### Finding the right biaxial strain in the (11-20) plane for a chosen density in Ge3N4 (P6_3/m)

We look for the biaxial strain in the (11-20) plane that gives Ge3N4 (P6_3/m) a density of 5.26 g/cm³, within 0.01 g/cm³. Each run is a PBEsol calculation in VASP 6.6.1. Runs were possible at a fixed set of settings only. These were 0, +1, +2 and +3 %.

We start at +1 %. The result is 5.20 g/cm³. It is known that stretching a crystal usually lowers its density. With the value too low, the search turns to 0 %. The result there is 5.26 g/cm³. That meets the target of 5.26 g/cm³, so the search is over.